Using LDA in VASP 6.6.1, we determined the biaxial strain in the (001) plane required for the density of BaCu3O4 (Cmmm) to equal 5.689 g/cm³ within 0.007 g/cm³. Runs are available at 0, +1, +2 and +3 % and at no other settings.

The first run was performed at 0 % and gave 5.737 g/cm³.

The value obtained so far was too high. Since stretching a crystal usually lowers its density, the next run used +2 %, which gave 5.648 g/cm³.

A linear estimate based on the last two runs places the target near +1.1 %. We therefore calculated at +1 %, the closest available setting, and obtained 5.692 g/cm³.

The result is within the tolerance, and no further runs were needed. In total the search took three runs.

The table below lists all runs described above in the order in which they were carried out.

| strain (%) | density (g/cm³) |
|---|---|
| 0 | 5.737 |
| 2 | 5.648 |
| 1 | 5.692 |